**Screening crystals of three elements by maximum zone-centre phonon frequency without LO shift**

We search 12 crystals of three elements for a maximum zone-centre phonon frequency without LO shift of 299.7 cm⁻¹, within 10.0 cm⁻¹, using r2SCAN+D3(BJ) calculations in VASP 6.6.1, one candidate after another.

The table below lists the volume per atom of every candidate, taken from earlier calculations.

```
candidate  structure  volume per atom (Å³)
TiPbBr6         P312                 33.18
Ga2SeS           R3m                 23.06
Ga3InS4         P3m1                 22.58
HfTeSe          C2/m                 28.16
Ga2TeSe        P-6m2                 27.45
In2SeS           R3m                 27.90
Ga2SeS         P-6m2                 22.98
H2C3S2        P2_1/c                 13.42
Al2TeSe        P-6m2                 28.01
BiSbTe3          R3m                 33.82
Al2SeS         P-3m1                 23.21
In2TeSe        P-6m2                 32.81
```

To pick the next candidate, we use a trend seen in earlier results for crystals of three elements: a larger volume per atom mostly comes with a lower maximum zone-centre phonon frequency without LO shift.

The search begins with Al2SeS, whose maximum zone-centre phonon frequency without LO shift is 483.1 cm⁻¹. That is too high, so the next candidate should have a larger volume per atom: Ga2TeSe, with 27.45 Å³. It gives 301.0 cm⁻¹. Here the search ends, since this is the crystal we wanted.